Search over pressure for the minimum optical phonon frequency of ScAlGa2N4 (P3m1)

Search over pressure for ScAlGa2N4 (P3m1). Target minimum optical phonon frequency: 85.40 cm⁻¹ ± 0.40 cm⁻¹. Method PBE, program VASP 6.6.1. The available settings are 0, 4, 8 and 16 GPa, and no others can be run.

First run at 0 GPa gives 93.59 cm⁻¹. Starting at an end of the range gave a value that was too high. That leaves settings on one side only. The next run uses 4 GPa and gives 92.25 cm⁻¹. The last step helped but fell short. Going on to 16 GPa gives 85.30 cm⁻¹. This is within tolerance of the target, so the search ends.

The table below lists every run from this entry in order of execution.

```json
[
  {"pressure (GPa)": 0, "min. optical phonon at Γ (cm⁻¹)": 93.59},
  {"pressure (GPa)": 4, "min. optical phonon at Γ (cm⁻¹)": 92.25},
  {"pressure (GPa)": 16, "min. optical phonon at Γ (cm⁻¹)": 85.30}
]
```